## Searching crystals that contain lanthanum for a target basal-plane phonon-limited resistivity at 300 K

Which of 13 crystals that contain lanthanum has a basal-plane phonon-limited resistivity at 300 K of 47 μΩ cm, within 1 μΩ cm? We calculate the basal-plane phonon-limited resistivity at 300 K one candidate at a time with r2SCAN in the unnamed plane-wave code. Earlier calculations give the Drude plasma energy of each candidate, listed below.

```
candidate          Drude plasma energy (eV)
LaCu2 (P6/mmm)                          5.3
LaGa3Pt (I4mm)                          4.7
LaRh2Ge2 (I4/mmm)                       4.1
LaAlSi (P-6m2)                          2.4
LaZrN2 (R-3m)                           5.4
LaAlGa (P-6m2)                          3.8
LaHfN2 (R-3m)                           5.3
LaRu2Ge2 (I4/mmm)                       4.0
La3Sb2S (P-3m1)                         2.9
LaZnSi (P6_3/mmc)                       3.4
LaGa2 (I4_1/amd)                        3.9
LaCo2Ge2 (I4/mmm)                       3.8
LaSi2 (I4_1/amd)                        5.0
```

The choice is guided by earlier results for crystals that contain lanthanum: where the Drude plasma energy is higher, the basal-plane phonon-limited resistivity at 300 K is mostly lower.

We start with LaCu2, which gives 17 μΩ cm.

With the result too low, we turn to LaZnSi, which has a lower Drude plasma energy (3.4 eV). Result: 47 μΩ cm.

This crystal is the one sought, so the search ends after two runs.